## Searching crystals that contain boron for a wanted entropy at 298 K

The question is which of 9 crystals that contain boron has an entropy at 298 K of 3.27 J/(K·mol of atoms), within 0.30 J/(K·mol of atoms). It is answered by calculating the entropy at 298 K of the candidates one by one, with r2SCAN in VASP.

Earlier calculations have provided the mean nearest-neighbour distance of all candidates. They are collected in the following table.

\begin{tabular}{lrr}
\hline
candidate & structure & mean nearest-neighbour distance (Å) \\
\hline
AlB2 & P6/mmm & 1.94 \\
ZrAl2B6 & R-3m & 1.99 \\
Zr2AlB6 & R-3m & 2.01 \\
GaB3N4 & P-43m & 1.65 \\
BN & zinc blende & 1.56 \\
Ga3BN4 & P-43m & 1.75 \\
B2SbAs & R3m & 2.12 \\
ZrB2 & P6/mmm & 2.07 \\
GaBN2 & P-4m2 & 1.71 \\
\hline
\end{tabular}

In earlier results for crystals that contain boron, crystals with a larger mean nearest-neighbour distance mostly showed a higher entropy at 298 K. Candidates are therefore picked with this trend in mind.

To begin with, the entropy at 298 K of AlB2 is calculated. It is 11.73 J/(K·mol of atoms). A smaller mean nearest-neighbour distance should bring the value down, so GaB3N4 is chosen, with 1.65 Å. Its result is 6.70 J/(K·mol of atoms). The value is too high. The next candidate is therefore BN, whose mean nearest-neighbour distance of 1.56 Å is smaller, and 3.19 J/(K·mol of atoms) is found for it. This crystal is therefore the one that was looked for, and the search is complete.